A crystal with the wanted maximum zone-centre phonon frequency without LO shift among crystals that contain titanium

Goal: find a crystal among 16 crystals that contain titanium with a maximum zone-centre phonon frequency without LO shift of 203.58 cm⁻¹ ± 20.00 cm⁻¹. Each candidate gets its own rev-vdW-DF2 run in VASP 6.6.1. Earlier calculations give the mean nearest-neighbour distance of every candidate, listed below.

| candidate | structure | mean nearest-neighbour distance (Å) |
|---|---|---|
| TiH2 | I4/mmm | 1.9083 |
| TiTe2 | CdI2 type | 2.7671 |
| HfTiS4 | P-3m1 | 2.4855 |
| TiN | rock salt | 2.1151 |
| TiSiC2 | P-6m2 | 1.9167 |
| Zr2TiVS8 | P-3m1 | 2.4849 |
| TiSeS | P3m1 | 2.4611 |
| TiWTe3Se | P3m1 | 2.6875 |
| PbTiO3 | P4mm | 2.0132 |
| TiGe3 | I4/mmm | 2.7275 |
| TiB2 | P6/mmm | 1.9558 |
| TiSO | P3m1 | 2.1320 |
| MgTiO3 | P4mm | 1.8851 |
| TiAlPt2 | P4/mmm | 2.6768 |
| TiS2 | CdI2 type | 2.4198 |
| MgTiSe3 | P4mm | 2.4606 |

Past results on crystals that contain titanium point one way. A larger mean nearest-neighbour distance usually comes with a lower maximum zone-centre phonon frequency without LO shift, and that helps decide what to try.

Starting with TiSiC2, the calculated maximum zone-centre phonon frequency without LO shift is 783.05 cm⁻¹. The result is above the target, so the next candidate should have a larger mean nearest-neighbour distance. Zr2TiVS8 has 2.4849 Å and comes out at 367.24 cm⁻¹. The last two results, joined by a straight line, point to a mean nearest-neighbour distance of about 2.7085 Å. Among the candidates left, TiGe3 is nearest, with 2.7275 Å, and gives 206.99 cm⁻¹. That matches the target of 203.58 cm⁻¹, and the search is done after three runs.